The band gap of ScInN2 (R-3m) should come to 1.807 eV, within 0.020 eV. The question is which biaxial strain in the (0001) plane achieves this, and PBEsol calculations in VASP settle it. Runs were possible at a fixed set of values, namely -3.6, -2.4, -1.2 and 0 %.

At -3.6 %, the first calculation yields 1.439 eV. The first run sat at one end of the range of settings, and its result came out too low. That leaves settings on one side only. The next run, at -1.2 %, gives 1.702 eV. Following a straight line through the last two points leads to about -0.2 %. The nearest setting on offer is 0 %, and it yields 1.813 eV. That is within the tolerance, so the search ends here.